This search asks which of 12 crystals of space group I-4 has a band gap of 7.32 eV to within 0.10 eV. Candidates are calculated one by one with PBE, using VASP. Here are the mean nearest-neighbour distances of the candidates, from calculations done before.

| candidate | mean nearest-neighbour distance (Å) |
|---|---|
| WMoPb2O8 | 1.941 |
| AlGaAg2S4 | 2.356 |
| LaTaSi2O8 | 1.758 |
| Ga5Sb4As | 2.597 |
| MgCu2SnTe4 | 2.659 |
| AlGaCu2S4 | 2.297 |
| BPO4 | 1.485 |
| Ag2ReTcO8 | 1.874 |
| BaCaTiSnO6 | 2.126 |
| Al2CdTe4 | 2.690 |
| ScTi2TaO8 | 1.899 |
| Cu2HgSiSe4 | 2.416 |

The choice is guided by a trend seen in earlier results for crystals of space group I-4: a larger mean nearest-neighbour distance mostly means a smaller band gap. The search begins with Cu2HgSiSe4. Its calculated band gap is 0.00 eV. Too low, so we pick a smaller mean nearest-neighbour distance. For BPO4, with 1.485 Å, we get 7.26 eV. The search ends here, since this crystal is the one sought.